Finding the biaxial strain in the (10-10) plane that gives SiC (P6_3mc) a chosen mean nearest-neighbour distance

For SiC (P6_3mc), which biaxial strain in the (10-10) plane gives a mean nearest-neighbour distance of 1.862 Å, to within 0.001 Å? Calculations with PET-MAD-S 1.6+D3(BJ), run in UPET 0.3.1, will tell us. Calculations are possible at -1.5, -1, -0.5 and 0 %, but not at any setting in between.

Starting at -0.5 %, we obtain 1.874 Å. The current value is too high, and stretching a crystal usually moves its atoms apart. This points towards -1 %, where the result is 1.868 Å.

A straight line through the last two runs reaches the target at about -1.50 %. The nearest available setting is -1.5 %, which gives 1.862 Å. This result is close enough to the target, so no further runs are needed.

All of the runs mentioned in this section are set out in the table below, in order of when they were carried out.

```
strain (%)  mean nearest-neighbour distance (Å)
-0.5                                      1.874
-1                                        1.868
-1.5                                      1.862
```